# Picking one of the crystals of space group R32 that contain oxygen by its band gap

The question here is which of 14 crystals of space group R32 that contain oxygen has a band gap of 4.64 eV, within 0.20 eV. The band gap is calculated with r2SCAN in VASP, one candidate at a time. I should mention that the geometries were relaxed with PBE before these calculations were done. The table below gives the known mean atomic mass of each candidate.

```
candidate    mean atomic mass (u)
KLiNb2O6                       33
BaHfAl2O6                      47
LaFe2SbO6                      47
SrAl2SnO6                      36
YAlO3                          33
Sr2Au3Sb3O8                    79
CaSc2HfO6                      40
LaSc2SbO6                      45
HfAl2PbO6                      54
LuScAl2O6                      37
Sc2TiBiO6                      44
BaAl2PbO6                      49
PbGeO3                         66
MgSiO3                         20
```

What helps here is that, for crystals of space group R32 that contain oxygen, earlier results show a higher mean atomic mass mostly going with a smaller band gap. I picked candidates on that basis.

The first candidate was HfAl2PbO6, with a band gap of 2.75 eV.

The value is too low, so the next choice was LuScAl2O6, whose mean atomic mass is lower at 37 u. It came out at 4.54 eV.

That matches the target of 4.64 eV within the tolerance, so this is the crystal I was looking for. It took two runs to find it.